The task is to find the pressure at which WMoO6 (Imma) has a lattice parameter a of 7.4862 Å, to within 0.0020 Å. Calculations with rev-vdW-DF2, run in CP2K, are used for this. For this question, the available settings are 0, 1.5, 3 and 4.5 GPa only.

The search starts at 0 GPa. The result there is 7.5000 Å. So far the value is too high. It is known that pressure usually shortens the lattice parameters. The search therefore moves to 3 GPa, with the result 7.4717 Å.

From a linear estimate based on the last two runs, the target should be reached at roughly 1.5 GPa. The nearest available setting is 1.5 GPa, so the next run is made there. It gives 7.4866 Å. The target is reached within the tolerance after three runs, and the search ends here.